Goal: a minimum optical phonon frequency of 394.65 cm⁻¹ (within 1.00 cm⁻¹) for SiH (P-3m1), reached by changing the biaxial strain in the (0001) plane. Calculations were done with LDA in CP2K. The possible settings were -3, -2, -1 and 0 %, and runs were restricted to these.

We started at 0 %, which gave 388.06 cm⁻¹. After the first run at the end of the range gave too low a value, the only settings left were on one side of it. We ran -1 % next. The result was 395.26 cm⁻¹. With that, the target was met and the search was closed.